Among 11 crystals that contain scandium, we look for one whose effective hole mass is 1.40 mₑ, allowing 0.07 mₑ. Each candidate's effective hole mass is calculated in turn using LDA in SIESTA 5.4.2. The geometries were taken from an earlier relaxation with PBE, a method different from the one used here.

Each candidate has already had its minimum direct gap calculated, and these earlier results are summarised below.

| candidate | structure | minimum direct gap (eV) |
|---|---|---|
| Sc3Al2N5 | C2/m | 1.34 |
| ScInN2 | C2/m | 1.18 |
| Sc2ZnSe4 | I-42m | 2.05 |
| ScAl3N4 | P3m1 | 2.91 |
| ScAlGaN3 | I4mm | 0.72 |
| Sc2HgS4 | P-42m | 1.57 |
| Sc3Ga2N5 | C2/m | 1.28 |
| ScNbO4 | P-4m2 | 2.01 |
| Sc3AlO6 | Cm | 3.65 |
| ScGa2BP4 | Pm | 0.86 |
| ScAlIn2N4 | Pm | 1.24 |

Among crystals that contain scandium, a larger minimum direct gap has mostly gone together with a larger effective hole mass in earlier results. This trend, which we apply only within crystals that contain scandium, guides our choice.

Beginning with ScAlGaN3, we find an effective hole mass of 0.31 mₑ.

As this falls short, the next choice is Sc2ZnSe4, whose minimum direct gap of 2.05 eV is larger, and its result is 2.06 mₑ.

On a straight line through the last two points, the target corresponds to a minimum direct gap of about 1.55 eV. We therefore take Sc2HgS4, whose minimum direct gap of 1.57 eV is the closest left, and obtain 1.46 mₑ.

This crystal satisfies the target of 1.40 mₑ, which ends the search.